The aim was a band gap of 0.404 eV for Ba2Cd2BiAsF2 (P4mm), with a tolerance of 0.008 eV, reached by varying the biaxial strain in the (001) plane. All runs were done in the unnamed code at the PBE level. Runs were available for -1, -0.5, 0, +0.5 and +1 %, and only for these.

The search began at 0 %, which gave 0.482 eV.

Too high so far. The direction could not be told from one run, so a run at -0.5 % was added, which gave 0.520 eV.

A straight line through the last two runs reached the target at about +1.03 %. The nearest available setting was +1 %, which gave 0.406 eV.

This lay close enough to 0.404 eV, and the search was ended after three runs.